Finding the biaxial strain in the (100) plane that gives TiTaN (P4/nmm) the wanted density

Our goal here: a density of 10.592 g/cm³ for TiTaN (P4/nmm), within 0.010 g/cm³, by choosing the right biaxial strain in the (100) plane. All runs are done with PBE in VASP 6.6.1. You can pick from -1, -0.5, 0, +0.5 and +1 %, and no other settings are possible for the runs.

At 0 %, our first calculation gives 10.538 g/cm³. It helps to remember that stretching a crystal usually lowers its density. Our value is too low, so −0.5 % is the next setting on the right side, and it gives 10.593 g/cm³. The result lies within the tolerance, which completes the search. Between the runs, an interpolation puts exactly 10.592 g/cm³ at roughly −0.491 %.